The question here is the pressure at which BaO2 (Pnma) attains a lattice parameter b of 5.313 Å, within 0.004 Å, and it is answered by calculations with PET-MAD-S 1.6 in UPET. Runs could be performed at 0, 1.5, 3 and 4.5 GPa and at no other settings.

The first run, at 0 GPa, gives 5.374 Å. Here the value was too high, and pressure usually shortens the lattice parameters. The next setting chosen on that basis was 1.5 GPa, giving 5.344 Å. On a straight line through the two latest results, the target falls at about 3.1 GPa, and the run at 3 GPa, the nearest available setting, gives 5.315 Å. That result is within the tolerance, and no further runs were needed.

For reference, the following table gathers every run described above in the sequence in which it was made.

```
pressure (GPa)  b (Å)
0               5.374
1.5             5.344
3               5.315
```